# Screening of films that contain rhenium by surface energy

Task: among 12 films that contain rhenium, find one with a surface energy of 0.567 J/m² ± 0.100 J/m². Candidates are calculated one by one with PBEsol in VASP 6.6.1.

Values of mean nearest-neighbour distance for the candidates are known from earlier calculations and are given in the following table.

\begin{tabular}{lrrr}
\hline
candidate & crystal structure & film & mean nearest-neighbour distance (Å) \\
\hline
CsReO4(001) & I4\_1/amd & 7.3 Å & 1.958 \\
ReSi(001) & P2\_13 & 9.5 Å & 2.435 \\
TaRe2(110) & I4/mmm & 4.5 Å & 2.532 \\
Sr2LiReO6(100) & I4/m & 5.5 Å & 1.888 \\
HfReSi(10-10) & P-62m & 12.0 Å & 2.549 \\
ReW3(0001) & R-3m & 5.4 Å & 2.559 \\
RuRe(11-20) & R-3m & 6.8 Å & 2.563 \\
AgReO4(001) & I4\_1/a & 11.3 Å & 1.872 \\
PtReTe2S2(110) & Imm2 & 5.1 Å & 2.396 \\
ReW2(001) & Fmmm & 6.6 Å & 2.641 \\
NaReO4(001) & I4\_1/a & 11.5 Å & 1.870 \\
ReSb4(010) & P-1 & 6.5 Å & 2.609 \\
\hline
\end{tabular}

Earlier results for films that contain rhenium show that those with a larger mean nearest-neighbour distance mostly have a higher surface energy. This trend, which holds for films that contain rhenium, was used to guide the choice. First run, AgReO4(001): surface energy 0.224 J/m². This is too low, so a crystal with a larger mean nearest-neighbour distance is taken next: CsReO4(001), with 1.958 Å. It gives 0.120 J/m². Departure from the rule of thumb at CsReO4(001): the result moved away from the target. More than the mean nearest-neighbour distance is involved. The search is continued. To raise the value, PtReTe2S2(110) is calculated (mean nearest-neighbour distance 2.396 Å, larger): 0.418 J/m². The target corresponds, by a straight line through the two latest results, to a mean nearest-neighbour distance of about 2.615 Å. ReSb4(010) is closest at 2.609 Å. It gives 0.562 J/m². The crystal sought is therefore this one. No further candidates were examined.